# Search for a target density among crystals that contain niobium

The search seeks, among 13 crystals that contain niobium, one with a density of 12.2 g/cm³ to within 0.3 g/cm³, calculating each candidate in turn with PET-OMAD-S in UPET. Known values of mean atomic mass for the candidates are as follows.

| candidate | structure | mean atomic mass (u) |
|---|---|---|
| TaNb3V2C6 | C2/m | 52.8 |
| Ti3NbC4 | Pm-3m | 35.6 |
| TaNb2WO8 | Cmm2 | 56.5 |
| TaNb2AsO10 | Pm | 43.0 |
| NaNbAg2Te4 | I-42m | 105.3 |
| TiTa2NbRu4 | Cmmm | 113.4 |
| TaNbW2C2N2 | Pmm2 | 86.7 |
| TaNbN2 | Amm2 | 75.5 |
| Ba2LaNbS6 | C2/m | 69.9 |
| NbCr2 | cubic Laves | 65.6 |
| NbW | Cmme | 138.4 |
| NbW3 | P2/m | 161.1 |
| Hf5NbC6 | C2/m | 88.1 |

Among crystals that contain niobium, a higher mean atomic mass has mostly gone with a higher density in earlier results. The choice of candidates follows this rule.

Calculation begins with TaNb3V2C6, whose density is 8.5 g/cm³. Too low, so the search turns to a higher mean atomic mass, choosing Hf5NbC6 (88.1 u), which gives 12.2 g/cm³. It is thus the crystal sought, found after two runs.